For Si3N4 (I-43d), the aim is a maximum zone-centre phonon frequency without LO shift of 948.6 cm⁻¹ within 2.0 cm⁻¹, reached by varying the pressure. The runs use PBEsol in Quantum ESPRESSO. Runs can be carried out at 0, 2, 4, 6 and 8 GPa, and at no other setting.

The first run, at 0 GPa, gives 922.3 cm⁻¹.

The value from the first run, made at the end of the available range, is too low. The search accordingly moves to the settings that remain on one side, beginning with 2 GPa, which gives 931.2 cm⁻¹.

A straight line through the last two runs reaches the target at about 5.9 GPa. The nearest available setting is 6 GPa, which gives 948.1 cm⁻¹.

The setting 6 GPa satisfies the target, giving 948.1 cm⁻¹. In total, three runs were made.